We want to find the pressure at which BiFeO3 (R3c) has a volume per atom of 12.32 Å³, give or take 0.03 Å³. To do so, we run calculations with PBE in GPAW. Only the following settings can be computed: 0, 1.5, 3, 4.5 and 6 GPa.

The search opens at 0 GPa, with a result of 12.83 Å³.
The value so far is too high. Since pressure lowers the volume per atom, the next setting to try is 3 GPa, on the side this points to. It gives 12.46 Å³.
If the result changed in a straight line, the target would lie at about 4.1 GPa. The run at 4.5 GPa, the nearest available setting, gives 12.30 Å³.
This result is within the tolerance, which brings the search to an end.